### Matching a prescribed minimum direct gap within crystals of space group F-43m

Which of 13 crystals of space group F-43m has a minimum direct gap of 1.51 eV, to within 0.20 eV? The minimum direct gap is obtained candidate by candidate from HSE06 calculations in the unnamed code. Before these calculations, the structures had been relaxed using PBEsol.

For each candidate, the mean atomic mass is available in advance:

| candidate | mean atomic mass (u) |
|---|---|
| ZrSiO4 | 30.6 |
| LiAlCo4Se8 | 64.4 |
| Ga2AsP | 61.3 |
| TiSiO4 | 23.3 |
| TiGeO4 | 30.7 |
| NbMnAlCo | 58.4 |
| GeSnO4 | 42.6 |
| Ga2SbAs | 84.0 |
| PtTeS | 118.2 |
| LiScCo4Se8 | 65.7 |
| TiMnRhGe | 69.6 |
| SnSiO4 | 35.1 |
| HfGeO4 | 52.5 |

Earlier results for crystals of space group F-43m show that those with a higher mean atomic mass mostly have a smaller minimum direct gap. This trend guides the choice of candidates.

For the first candidate, TiGeO4, the calculation gives 6.15 eV.

A result above the target calls for a crystal with a higher mean atomic mass. The next candidate, Ga2SbAs (84.0 u), gives 0.17 eV.

Joining the two latest results by a straight line gives a mean atomic mass of roughly 72.1 u for the target. Among those left, TiMnRhGe (69.6 u) is nearest, and its result is 1.53 eV.

With its result inside the tolerance, this crystal is the one sought, and no further candidates are examined.